A search among crystals that contain oxygen for a wanted value of elastic constant C11

The question is which of 12 crystals that contain oxygen has an elastic constant C11 of 285 GPa, within 10 GPa. The elastic constant C11 was calculated for one candidate at a time, with SevenNet-0 in SevenNet. From earlier calculations, the formation energy is already available for all candidates:

```
candidate	structure	formation energy (eV/atom)
Ba2NbO4	I4/mmm	-2.75
LiHg5O3F5	R3m	-1.10
BaSr2Ti3O9	P-3m1	-3.16
Ti2GaCuO6	R3	-2.29
NaLaHf2O6	P4/mmm	-3.29
NbSi2BiO8	I-4m2	-2.29
MgPtO2	R-3m	-1.41
ScAlO3	R32	-3.25
Ba2ZrTaO6	P4/mmm	-3.08
ZrHf2NbO8	P-42m	-3.16
Ca3InO	Pm-3m	-1.52
Sr2TaBiO6	R-3	-2.58
```

For crystals that contain oxygen, previous results indicate that the formation energy and the elastic constant C11 tend to move in opposite directions: where the formation energy is higher, the elastic constant C11 is mostly lower. This informs the order of candidates.

For the first candidate, MgPtO2, the elastic constant C11 comes out as 96 GPa.

That is too low, so the next candidate should have a lower formation energy: Ba2NbO4, at −2.75 eV/atom. It gave 146 GPa.

The value is too low. Moving to a lower formation energy, the next candidate was ScAlO3, with −3.25 eV/atom, and it gave 346 GPa.

Draw a straight line through the last two points. It reaches the target at a formation energy of roughly −3.10 eV/atom. Ba2ZrTaO6, at −3.08 eV/atom, is the closest match left. It gives 289 GPa.

This crystal is therefore the one that was sought.